Among 9 crystals of space group Cm that contain phosphorus, one with a volume per atom of 26.79 Å³, within 0.20 Å³, is wanted. The calculations are done with PBEsol in the unnamed code, candidate by candidate.

For every candidate, the mean atomic mass is already known. It is given in the following table.

```
candidate     mean atomic mass (u)
GaIn3P4                       67.3
AlGaIn2As2P2                  67.3
AlGaIn3P5                     59.6
Ga6P5N                        48.9
InB3P2N2                      29.7
Ag10P2S8I3Cl                  75.6
In6SbP5                       80.5
Al3Ga5As4P4                   53.3
Ga7AsP6                       53.5
```

In earlier results for crystals of space group Cm that contain phosphorus, the mean atomic mass and the volume per atom mostly rise together, so a higher mean atomic mass points to a larger volume per atom. This guides the choice.

The search starts with AlGaIn3P5, which gives 23.19 Å³. That is too low. Moving to a higher mean atomic mass, we take Ag10P2S8I3Cl, whose mean atomic mass is 75.6 u. Its result is 22.19 Å³. With Ag10P2S8I3Cl, the value moved away from the target. The rule of thumb does not hold here, which means the mean atomic mass is not all that counts. We continue. Since the result is below the target, we look for a higher mean atomic mass. In6SbP5, at 80.5 u, gives 26.79 Å³. After three runs, we have found a match: In6SbP5, with 26.79 Å³.